The biaxial strain in the (0001) plane at which TaNbCo12Mo2 (P-6m2) reaches a given volume per atom

We seek the biaxial strain in the (0001) plane at which TaNbCo12Mo2 (P-6m2) has a volume per atom of 11.83 Å³, to within 0.01 Å³, and determine it with PET-OMat-S calculations in UPET 0.3.1. We are restricted to the settings -0.5, 0, +0.5 and +1 %, since these are the only ones for which calculations can be run.

The search starts at 0 %, where the calculation gives 11.74 Å³. The value so far is too low. Since stretching a crystal usually gives it more volume, the next setting lies on the side that corrects this, and it is +1 %. It gives 11.91 Å³. A straight line through the last two points meets the target at about +0.53 %. The nearest available setting, +0.5 %, yields 11.83 Å³. This lies within the tolerance of the target, so the search ends after three runs.